The task is to find, among 15 crystals of space group P4/mmm, a crystal with a formation energy of -0.76 eV/atom, within 0.09 eV/atom. Each candidate is calculated in turn with RPBE in SIESTA.

The table below gives the known mean atomic mass of each candidate.

| candidate | mean atomic mass (u) |
|---|---|
| Mg3ZnO4 | 25 |
| ZnCdO2 | 52 |
| IrW | 188 |
| Re2MoO9 | 51 |
| Zr2TiTaN4 | 58 |
| Sr2ZrTiO6 | 41 |
| Ca2GaAuO4 | 51 |
| TiNbN2 | 42 |
| RhW | 143 |
| HfNbC2 | 74 |
| Co2NiRuSi8 | 42 |
| HfTiN2 | 64 |
| Fe2Ni9Pt | 70 |
| Zr2AgPt | 121 |
| TaCo2Rh | 100 |

Among crystals of space group P4/mmm, a higher mean atomic mass has mostly gone with a higher formation energy in earlier results, which helps us decide what to try.

Our first calculation is for Ca2GaAuO4, and it gives a formation energy of -1.60 eV/atom. With the result below the target, the next choice is TaCo2Rh, which has a higher mean atomic mass of 100 u. Its result is -0.29 eV/atom. From a straight line through the last two points, the target should sit at a mean atomic mass of about 82 u. HfNbC2, at 74 u, is the closest one left and gives -0.82 eV/atom. This is close enough, so the search ends with this crystal after three runs.